This section seeks the pressure for which HfTi2NbSi4 (Pmmm) attains a density of 6.629 g/cm³, allowing a deviation of 0.020 g/cm³. The density is calculated with r2SCAN using the unnamed code. Runs were possible at 0, 2, 4 and 6 GPa only, and the discussion below is confined to these settings.

At 2 GPa, the initial calculation yields a value of 6.488 g/cm³. At 6 GPa, the calculation gives 6.673 g/cm³. This setting was selected because the preceding value was too low and because pressure raises the density. The target therefore lies between the results at 2 GPa and 6 GPa, so the next calculation is made at 4 GPa, between these two settings. It gives 6.582 g/cm³. The search ends without a setting that meets the tolerance. The settings 4 GPa and 6 GPa are adjacent, and their results enclose the target of 6.629 g/cm³, but both lie outside the permitted deviation. The closest result is that of 6 GPa, namely 6.673 g/cm³. Interpolating linearly between the two gives an estimate of about 5.0 GPa.